## Finding the share of Ge replaced by Si that gives LiFe3Co3Ge4 (R3m) the mean nearest-neighbour distance we want

At which share of Ge replaced by Si does LiFe3Co3Ge4 (R3m) reach a mean nearest-neighbour distance of 2.3840 Å, within 0.0020 Å? We answer that by running PET-OMat-S calculations in UPET. Keep in mind that the choices are 0, 25, 50, 75 and 100 %. We can't do a run at any other setting.

Our first run is at 0 %, and it comes out at 2.4213 Å. Here the first run already used the outermost setting and landed too high. With only one side left to try, we take 50 %, and the result is 2.3834 Å.

That's within the tolerance of the target, so we can stop here. To hit 2.3840 Å exactly, interpolation between the runs suggests about 49.2 %.